Consider LaYGa2O6 (P4/mmm). Calculations with PET-OMat-S in UPET are used to find the pressure at which its volume per atom equals 11.27 Å³, to within 0.02 Å³. Only the settings 0, 2, 4 and 6 GPa are open to calculation, so the search proceeds over this list alone.

Starting at 2 GPa, we find 11.52 Å³. At this stage the value is too high. It is known that pressure lowers the volume per atom, and so the setting 4 GPa should bring the value closer to the target. The run gives 11.40 Å³. If the last two results are joined by a straight line, the target falls at about 6.2 GPa. We calculate at 6 GPa, the available setting nearest to it, and get 11.28 Å³. Since this is close enough to the target of 11.27 Å³, no further runs are needed.